The question is at which share of Ge replaced by Si the lattice parameter a of FeRhGe (P-62m) reaches 6.3377 Å, within 0.0040 Å, and PBEsol calculations in GPAW are used to find it. Only 0, 33.3, 66.7 and 100 % are available as settings for the runs.

Starting at 33.3 %, the calculation yields 6.3474 Å.

The value is above the target. With only one run there is no way to know which direction helps, so a second calculation at 100 % follows and yields 6.2441 Å.

With the target bracketed by 33.3 % and 100 %, a run at 66.7 % between them comes out at 6.3364 Å.

That meets the target within the tolerance, so we can stop here.

Between the runs, an interpolation puts the exact value of 6.3377 Å at roughly 62.8 %.